The band gap we want: a search through crystals that contain yttrium

Which of 13 crystals that contain yttrium has a band gap of 3.054 eV, to within 0.200 eV? I answer it with LDA in VASP 6.6.1, one candidate after another. I relaxed the crystal structures beforehand with PBE, a different method from the one behind these values. Here is the known mean atomic mass of every candidate.

| candidate | structure | mean atomic mass (u) |
|---|---|---|
| YNbO4 | Cmmm | 41.0 |
| YScIn2N4 | Pmm2 | 52.4 |
| YFeCu | Imma | 69.4 |
| LaYO3 | P3m1 | 55.2 |
| YScO3 | P6_3/mmc | 36.4 |
| LaYNi2Se6 | P4/mmm | 81.9 |
| BaCaYSbO6 | F-43m | 48.4 |
| Y4MgScIr2 | R-3m | 101.2 |
| YScPb | I4/mmm | 113.7 |
| Y2O3 | Ia-3 | 45.2 |
| YGa9In2N12 | P1 | 46.4 |
| YTaO4 | P2/c | 55.6 |
| Y5Si3C | P6_3/mcm | 60.1 |

Among crystals that contain yttrium, a higher mean atomic mass mostly goes with a smaller band gap, according to earlier results. That guides which candidate I try.

1. The first candidate is YGa9In2N12, with a band gap of 1.176 eV.
2. The result falls short, so a crystal with a lower mean atomic mass comes next. For YScO3 (36.4 u) I get 3.084 eV.

That is within the tolerance, so this is the crystal the search was for.